**A target bulk modulus sought within crystals that contain zinc**

The aim is to identify, among 11 crystals that contain zinc, one whose bulk modulus equals 109.79 GPa within 3.00 GPa. Each candidate is calculated separately in the unnamed code using rVV10.

For each candidate, the volume per atom is available from earlier work and appears in the table below.

\begin{tabular}{lr}
\hline
candidate & volume per atom (Å³) \\
\hline
ZnI2 (P4\_2/nmc) & 36.3 \\
ZnWO4 (C2/c) & 12.4 \\
ZnPbS2 (P6\_3mc) & 24.8 \\
MnZnBr2Cl2 (C2/m) & 24.5 \\
ZnS (P6\_222) & 18.5 \\
ZnCdC2N4 (P-3m1) & 12.3 \\
ZnWO4 (P2/c) & 11.4 \\
ZnAu (CsCl type) & 16.6 \\
ZnHg2S3 (P1) & 23.0 \\
Zn2Al2Se5 (P-3m1) & 23.3 \\
ZnPbTeSe (R3m) & 33.1 \\
\hline
\end{tabular}

Previous results for crystals that contain zinc suggest that the bulk modulus is mostly lower when the volume per atom is larger, and the candidates are chosen accordingly. MnZnBr2Cl2 is taken as the starting candidate, and its bulk modulus is found to be 24.69 GPa. This lies below the target. With its smaller volume per atom of 11.4 Å³, ZnWO4 (P2/c) is calculated next and gives 145.49 GPa. A linear estimate from the two most recent results places the target near a volume per atom of 15.3 Å³. The closest remaining candidate is ZnAu (16.6 Å³), which yields 110.69 GPa. This lies within the tolerance around the target of 109.79 GPa, so this crystal is the one sought. The search required three runs.